Which of 12 crystals of space group C2/m has a mean nearest-neighbour distance of 2.98 Å, within 0.04 Å? To find out, we calculate the mean nearest-neighbour distance with PET-MAD-S 1.6 in UPET 0.3.1, one candidate at a time.

The table below gives the mean atomic mass, which is known for all candidates:

```
candidate   mean atomic mass (u)
ScAl4InN6                   29.3
TiWSi4                      57.3
Nb4CN3                      53.2
Na6ZnSb2                    49.6
GeBiSbTe4                  130.5
In2BiSbTe4                 133.8
AlIn2Sb2P                   88.5
TiTaSi4                     56.9
Hf4CN3                      96.0
HfNb3N4                     64.2
Nb2VN3                      46.5
Ti5SnN6                     36.8
```

Among crystals of space group C2/m, a higher mean atomic mass has mostly gone together with a larger mean nearest-neighbour distance in earlier results. That helps decide which candidate to try.

HfNb3N4 goes first, and its mean nearest-neighbour distance comes out at 2.24 Å. That falls short of the target, which points to a higher mean atomic mass. The choice is GeBiSbTe4, with a mean atomic mass of 130.5 u, and it comes out at 3.00 Å. With this result, the search is over: this is the crystal we wanted, found after two runs.